The volume per atom of W2Mo (Fmmm) should come to 16.2 Å³, within 0.1 Å³. I searched for the share of W replaced by Ta that does this, using SevenNet-0 in SevenNet. We can only run it at 0, 25, 50, 75 and 100 %.

First I tried 100 %. The result was 17.4 Å³. My first run was at an end of the range. The value came out too high. That leaves settings on one side only, so I moved to 75 %. It gives 17.1 Å³. Still short of the target, though the direction was right. I tried 25 % next. The result was 16.4 Å³. A linear estimate from the last two runs puts the target near 11 %. I used 0 %, the closest setting available. The result was 16.1 Å³. This lies within the tolerance of the target. The search took four runs.